Which of these 8 crystals of four elements has a transverse speed of sound of 2.103 km/s, give or take 0.050 km/s? One candidate at a time, r2SCAN+D4 calculations in the unnamed code answer that.

From earlier calculations, the mean nearest-neighbour distance of each candidate is already known:

| candidate | structure | mean nearest-neighbour distance (Å) |
|---|---|---|
| AlIn3BiAs3 | Amm2 | 2.6175 |
| Al2GaInO6 | R3 | 1.9123 |
| GaIn3BiAs3 | Amm2 | 2.6235 |
| Mg3Zn2CdSe6 | P31m | 2.5014 |
| Al2GaInS6 | R3 | 2.3979 |
| MgZn3Cd2O6 | P31m | 1.9863 |
| MgZnCd2S4 | Pm | 2.4108 |
| Na2In3AgS6 | C2/m | 2.6721 |

Among crystals of four elements, a larger mean nearest-neighbour distance mostly goes with a lower transverse speed of sound, at least in earlier results. That is a useful guide here.

Starting with GaIn3BiAs3, the result is 2.018 km/s. With the last result too low, AlIn3BiAs3 follows (mean nearest-neighbour distance 2.6175 Å, which is smaller), and it gives 2.104 km/s. It falls within the tolerance, so the crystal has been found.